Adjustment of the phonon-limited electron mobility at 300 K in the strained plane of GeO2 (rutile) by biaxial strain in the (001) plane

This entry records the search for the biaxial strain in the (001) plane at which the phonon-limited electron mobility at 300 K in the strained plane of GeO2 (rutile) reaches 364.9 cm²/(V s), within 3.0 cm²/(V s). Each run is a PBEsol calculation performed in Quantum ESPRESSO. For the mobility, the bands were fitted to HSE06 in VASP, and the electron–phonon couplings come from a GGA in Quantum ESPRESSO. Calculations are available only at the following settings: -1.5, -0.75, 0, +0.75 and +1.5 %.

Starting at +0.75 %, the value obtained is 335.4 cm²/(V s).

This is below the target. Since a single run does not show which direction to take, a second run is made at 0 %. It gives 349.6 cm²/(V s).

A straight line through the last two runs reaches the target at about −0.81 %. The nearest available setting is −0.75 %, which gives 357.1 cm²/(V s).

From the last two runs, a linear estimate puts the target at about −1.53 %. Of the settings available, −1.5 % lies closest, and there the result is 365.3 cm²/(V s).

The deviation from the target is within the tolerance, and the search stops here.